The aim is to find, among 12 crystals that contain silicon, a crystal with a longitudinal speed of sound of 4.4 km/s within 0.2 km/s. Candidates are calculated one after another with HISS in the unnamed code.

The candidates and their known values of the mean atomic mass are given below.

| candidate | structure | mean atomic mass (u) |
|---|---|---|
| SiGeSn2O8 | I-4m2 | 38.8 |
| Ca2SiGeO6 | Fm-3m | 27.7 |
| ZrTa2SiC4 | P3m1 | 66.2 |
| CaSiO3 | cubic perovskite | 23.2 |
| BaMgSi3 | I-4m2 | 49.2 |
| Zn2Si | antifluorite | 52.9 |
| NiSi2 | fluorite | 38.3 |
| Zn2SiSnO6 | R3 | 37.4 |
| Cd2Si | antifluorite | 84.3 |
| Mg3ZnSi2 | Pn-3m | 32.4 |
| Ti2SiGeO8 | I-4m2 | 27.0 |
| MgCuAgSiSe4 | I-4 | 67.5 |

Among crystals that contain silicon, a higher mean atomic mass mostly goes with a lower longitudinal speed of sound, according to earlier results. The search uses this to choose the next candidate. The first candidate is NiSi2, and its longitudinal speed of sound comes out as 7.1 km/s. Since the value is too high, we turn to MgCuAgSiSe4, with a higher mean atomic mass of 67.5 u. The result is 4.3 km/s. That matches the target of 4.4 km/s, so this is the crystal that was sought.